This section locates, by MACE-MPA-0 calculations in MACE, the share of Si replaced by Sn for which the mean nearest-neighbour distance of Si3Ge3N8 (P-6) equals 1.787 Å within 0.007 Å. Calculations are available only at 0, 33.3, 66.7 and 100 %.

The first run, at 0 %, gives 1.772 Å. At the extreme setting the first result was too low, which leaves settings on one side only. The next run, at 33.3 %, gave 1.807 Å. Neither 0 % nor 33.3 % reaches 1.787 Å within the tolerance, although the two neighbouring settings bracket it. A linear fit through both results gives about 14 %. The best available setting is 0 %, with 1.772 Å.